## Searching crystals that contain ruthenium for a given density of states near the Fermi level

Which of 12 crystals that contain ruthenium has a density of states near the Fermi level of 1.0 states/eV per atom, to within 0.1 states/eV per atom? We calculate the density of states near the Fermi level for one candidate at a time, using HSE06 in the unnamed plane-wave code. Before these calculations, the structures were relaxed with r2SCAN, a different method.

The table below gives the mean atomic mass of each candidate, which is known in advance.

| candidate | structure | mean atomic mass (u) |
|---|---|---|
| Al2RuMo5 | P-4m2 | 79 |
| Ti2RuSi2 | P4/mbm | 51 |
| Al3CoNiRu | P3m1 | 50 |
| Al3CuRu2 | P4/mmm | 58 |
| RhRu | P4/nmm | 102 |
| ScRuGe | P-62m | 73 |
| Al3CuRu2 | Cmmm | 58 |
| Zr2RuN3 | P-3m1 | 54 |
| VRu | CsCl type | 76 |
| PtRu | WC type | 148 |
| HfTaNbRu3 | P4mm | 126 |
| AlRu5 | P-6m2 | 89 |

Among crystals that contain ruthenium, earlier results show that a higher mean atomic mass mostly goes with a higher density of states near the Fermi level. This trend helps us decide which candidate to try next.

The first candidate is Al3CuRu2 (P4/mmm), and its density of states near the Fermi level comes out as 0.2 states/eV per atom. Since the result is too low, we choose HfTaNbRu3, whose mean atomic mass of 126 u is higher. The calculation gives 0.7 states/eV per atom. We are below the target and therefore move to a higher mean atomic mass. For PtRu, at 148 u, we find 1.1 states/eV per atom. With this result the search ends, since the crystal matches the target of 1.0 states/eV per atom.